Take LaDyNi2C4 (Amm2). Which biaxial strain in the (001) plane gives it a density of 7.583 g/cm³, to within 0.020 g/cm³? We'll find out by running PBEsol in the unnamed code. Runs are possible at -1.2, 0, +1.2 and +2.4 %. That's the full list.

First run: 0 %. Result: 7.688 g/cm³. Right now we are too high. Here is the physics: stretching a crystal usually lowers its density. That points to +2.4 %. The result is 7.464 g/cm³. The straight line through the last two results reaches the target near +1.1 %. So next is +1.2 %, the closest we have. That gives 7.575 g/cm³. This one is within the tolerance. So we are finished. It took three runs.